**Selecting from crystals of two elements by longitudinal speed of sound**

Among 11 crystals of two elements, we look for one whose longitudinal speed of sound equals 9.1 km/s to within 0.2 km/s. The longitudinal speed of sound is calculated with PBE in VASP, one candidate after another. The following table summarises the mean nearest-neighbour distance for all candidates, as obtained in earlier calculations.

```
candidate    structure  mean nearest-neighbour distance (Å)
VB           rock salt                                 2.14
MnF2            rutile                                 2.12
Fe3Sn       Cu3Au type                                 2.70
AlAs         rock salt                                 2.65
InAs              Pa-3                                 2.65
HgSe          wurtzite                                 2.71
TaMo              Cmmm                                 2.76
CoF2          P4_2/mnm                                 2.03
VC           rock salt                                 2.08
CaAl2      cubic Laves                                 3.00
PrN          rock salt                                 2.54
```

Within crystals of two elements, earlier results show that a lower longitudinal speed of sound is mostly found together with a larger mean nearest-neighbour distance, and we let this guide the choice.

Our first choice is HgSe, for which we obtain 2.8 km/s. Since the value is too low, the search turns to a smaller mean nearest-neighbour distance, choosing VC (2.08 Å). It gives 10.1 km/s. A straight line through the last two results puts the target at a mean nearest-neighbour distance of about 2.17 Å. Of the crystals left, VB comes nearest, with 2.14 Å, and it gives 9.0 km/s. That falls within the tolerance, so the search ends here with this crystal after three runs.